### Determination of the strain along [11-20] under uniaxial stress at which AlN (wurtzite) attains a specified volume per atom

Calculations with PBEsol in VASP are carried out at several values of the strain along [11-20] under uniaxial stress until the volume per atom of AlN (wurtzite) lies within 0.006 Å³ of 10.377 Å³. The available runs are limited to the settings -2.25, -1.5, -0.75 and 0 %.

The search begins at -0.75 %, which gives 10.421 Å³. Given that stretching a crystal usually gives it more volume, a value that is too high points towards -1.5 %. The run at that setting gives 10.381 Å³. The result meets the target within the tolerance, and the search stops here, after two runs.